### Search among crystals that contain iodine for a target longitudinal speed of sound

This entry searches 10 crystals that contain iodine for one with a longitudinal speed of sound of 4.6 km/s, within 0.1 km/s. Candidates are calculated one by one with PBEsol in VASP.

Volume per atom for each candidate, from earlier calculations:

| candidate | structure | volume per atom (Å³) |
|---|---|---|
| FeSbI | Pmn2_1 | 21.17 |
| Cu2ICl | P-4m2 | 22.28 |
| K4I3Br | Pm-3m | 41.40 |
| Sr2BIN2 | R-3m | 22.77 |
| Cs2TeICl5 | I4mm | 34.12 |
| RbI | CsCl type | 41.32 |
| CsPbI3 | P4/mbm | 47.16 |
| ScCu2IN2 | P-6m2 | 14.10 |
| AgI | rock salt | 26.79 |
| MgZnPI | P3m1 | 27.79 |

For crystals that contain iodine, earlier results indicate that the longitudinal speed of sound is mostly lower where the volume per atom is larger. The search uses this to decide which candidate to try.

1. First candidate: Cs2TeICl5, with 2.2 km/s.
2. Too low, so the search moves to a smaller volume per atom. ScCu2IN2 has 14.10 Å³ and gives 5.1 km/s.
3. Linear estimate: a volume per atom of about 17.55 Å³. Nearest remaining candidate: FeSbI, with 21.17 Å³. Result: 4.6 km/s.

This crystal meets the target. Done.